### Finding the strain along [010] under uniaxial stress that gives Pb2SeS (Pmm2) the wanted density

For Pb2SeS (Pmm2), the strain along [010] under uniaxial stress is varied until the density is 7.885 g/cm³ within 0.020 g/cm³. Each run is a PBEsol calculation in Quantum ESPRESSO. Runs are possible only at -3, -1.5, 0, +1.5 and +3 %.

First run at 0 % gives 8.069 g/cm³. Stretching a crystal usually lowers its density. With the current value too high, that points to +1.5 %, which gives 7.971 g/cm³. Drawing a straight line through the last two results puts the target near +2.8 %. Next run at +3 %, the nearest available, gives 7.875 g/cm³. Close enough to 7.885 g/cm³, and the search stops here.

Runs described so far, listed in the order made:

```json
[
  {"strain (%)": 0, "density (g/cm³)": 8.069},
  {"strain (%)": 1.5, "density (g/cm³)": 7.971},
  {"strain (%)": 3, "density (g/cm³)": 7.875}
]
```